The question is which of 11 crystals of space group Pm that contain sulfur has a density of 7.0 g/cm³. A tolerance of 0.2 g/cm³ is allowed. Each candidate is calculated one at a time with r2SCAN+rVV10 in VASP. Below, each candidate appears with its known mean atomic mass.

```
candidate   mean atomic mass (u)
TiSnSeS3                    57.0
Ge4TeSeS2                   70.2
TiSn3Se7S                   82.4
MgPbSeS                     85.6
W4Te3Se4S                  122.2
Hf2TeSe2S                  112.4
Re3WTe7S                   139.0
LuTaSe2S2                   96.3
Sn4TeSeS2                   93.2
Sb4Te2Se3S                 101.1
HfSn3SeS7                   69.8
```

Earlier results for crystals of space group Pm that contain sulfur show a pattern. Those with a higher mean atomic mass mostly have a higher density. This guides the choice. The first candidate is Ge4TeSeS2. Its density comes out as 4.9 g/cm³. Too low. The next candidate needs a higher mean atomic mass. We take Sb4Te2Se3S, at 101.1 u. The result is 5.8 g/cm³. This is too low. So a crystal with a higher mean atomic mass comes next. That is W4Te3Se4S, with a mean atomic mass of 122.2 u. It gives 9.0 g/cm³. A straight line through the last two results puts the target at a mean atomic mass of about 109.0 u. Among those left, Hf2TeSe2S comes nearest, at 112.4 u. It gives 7.1 g/cm³. This crystal meets the target of 7.0 g/cm³. The search stops here.